Which of 9 crystals that contain potassium has a mean nearest-neighbour distance of 2.1885 Å, within 0.0400 Å? Calculations in GPAW with WC answer this, one candidate after another.

Before the search, the mean atomic mass is known for all candidates. Here are the values.

```json
[
  {"candidate": "KZnBi", "structure": "P4/nmm", "mean atomic mass (u)": 104.49},
  {"candidate": "KZnF3", "structure": "cubic perovskite", "mean atomic mass (u)": 32.29},
  {"candidate": "KMgSb", "structure": "P4/nmm", "mean atomic mass (u)": 61.72},
  {"candidate": "Rb2KScF6", "structure": "Fm-3m", "mean atomic mass (u)": 36.90},
  {"candidate": "KMgBi", "structure": "P4/nmm", "mean atomic mass (u)": 90.79},
  {"candidate": "K3NaTe2O6", "structure": "P-3", "mean atomic mass (u)": 40.96},
  {"candidate": "Rb2KBiF6", "structure": "Fm-3m", "mean atomic mass (u)": 53.30},
  {"candidate": "KLaSn2O6", "structure": "P4/mmm", "mean atomic mass (u)": 51.14},
  {"candidate": "KPTeH2O3", "structure": "Cm", "mean atomic mass (u)": 30.96}
]
```

Within crystals that contain potassium, crystals with a higher mean atomic mass mostly show a larger mean nearest-neighbour distance. This comes from earlier results. It guides which candidate we try.

First, K3NaTe2O6 is calculated. Its mean nearest-neighbour distance is 2.1393 Å.

Since the result is too low, the next candidate has a higher mean atomic mass. It is KLaSn2O6, whose mean atomic mass is 51.14 u. The calculation gives 2.1811 Å.

The result lies within the tolerance. So this is the crystal sought.